# Pressure needed for a given maximum zone-centre phonon frequency without LO shift in AlCuO2 (R-3m)

Target: a maximum zone-centre phonon frequency without LO shift of 771.1 cm⁻¹ ± 2.0 cm⁻¹ for AlCuO2 (R-3m). Setting varied: pressure. Method: PBEsol, run in VASP. Only the settings 0, 2, 4, 6 and 8 GPa are available for runs.

First run: 0 GPa, giving 753.7 cm⁻¹. An extreme setting was tried first, and its value is too low. The search therefore moves to the remaining side, starting with 2 GPa, which yields 763.2 cm⁻¹.

The last two runs give a linear estimate of about 3.7 GPa. At 4 GPa, the nearest available setting, the result is 772.4 cm⁻¹. This lies within the tolerance of the target, so no further run is needed. Total: three runs.